The question was which of 14 crystals of the Cu3Au type had a Debye temperature of 102.5 K, within 9.0 K. It was answered by CHGNet 0.3.0 calculations in the chgnet package, one candidate after another.

The table below gives the known mean atomic mass of each candidate.

| candidate | mean atomic mass (u) |
|---|---|
| GaPt3 | 163.74 |
| LuIn3 | 129.86 |
| NbRu3 | 99.03 |
| LaPd3 | 114.54 |
| Cd3Pd | 110.91 |
| NbCo3 | 67.43 |
| InPt3 | 175.01 |
| Mg3Cd | 46.33 |
| MgZr3 | 74.49 |
| FeNi3 | 57.98 |
| MgPd3 | 85.89 |
| NbIr3 | 167.39 |
| ZnAg3 | 97.25 |
| Au3Pt | 196.50 |

The choice of the next candidate was guided by earlier results for crystals of the Cu3Au type: in these, a higher mean atomic mass was mostly found together with a lower Debye temperature.

The search began with NbCo3, whose Debye temperature came out as 376.7 K.

The value exceeded the target, so the search moved to a higher mean atomic mass, taking Au3Pt (196.50 u). It gave 99.7 K.

The search ended here, since this crystal was the one being looked for.